For Zn2Cd2TeSe3 (Cm), the density is to be brought to 5.93 g/cm³, within 0.01 g/cm³, by choice of biaxial strain in the (001) plane. Each run is a calculation with PBEsol in GPAW 26.7.0. Runs can be carried out at -4.5, -3, -1.5 and 0 % and at no other setting.

First run: 0 %, result 5.67 g/cm³. The value so far is too low. Since stretching a crystal usually lowers its density, the next run uses -3 %. It gives 5.84 g/cm³. A line through the last two points meets the target at about -4.6 %. The run at -4.5 %, the nearest setting, yields 5.93 g/cm³. With 5.93 g/cm³ at -4.5 %, the condition is fulfilled after three runs.